**Tuning the mean nearest-neighbour distance of Na4SnO3 (Cc) by biaxial strain in the (100) plane**

Calculations with MACE-MPA-0+D3(BJ), carried out in MACE, are used to find the biaxial strain in the (100) plane at which Na4SnO3 (Cc) has a mean nearest-neighbour distance of 2.1657 Å, to within 0.0006 Å. At settings other than -2.4, -1.6, -0.8 and 0 %, no runs could be done.

The calculation at 0 % serves as a starting point and gives 2.1745 Å. It is known that stretching a crystal usually moves its atoms apart. With the current value too high, the search therefore moves to −0.8 %, where the result is 2.1702 Å. Drawing a straight line through the two most recent results gives an estimate of about −1.64 %. At the nearest available setting, −1.6 %, the value is 2.1660 Å. The result therefore agrees with the target of 2.1657 Å within the tolerance, and no further run is needed.